# Determination of the biaxial strain in the (001) plane that yields a prescribed mean nearest-neighbour distance in GaP (zinc blende)

The biaxial strain in the (001) plane at which the mean nearest-neighbour distance of GaP (zinc blende) reaches 2.3440 Å, within 0.0020 Å, is sought here by calculations with PET-OMAD-S in UPET. The settings considered here are restricted to -2.4, -1.2, 0, +1.2 and +2.4 %.

At 0 %, a value of 2.3548 Å is obtained. It is known that stretching a crystal usually moves its atoms apart. With the current value too high, the calculation was therefore repeated at -2.4 %, which yielded 2.3356 Å. A linear estimate from the last two runs places the target near -1.4 %. The closest setting available is -1.2 %, and it yields 2.3450 Å. With this value, the target of 2.3440 Å is met within the tolerance, so the search was ended after three runs.

For reference, the runs discussed above are collected in the table below in the sequence in which they were carried out.

```
strain (%)  mean nearest-neighbour distance (Å)
0                                        2.3548
-2.4                                     2.3356
-1.2                                     2.3450
```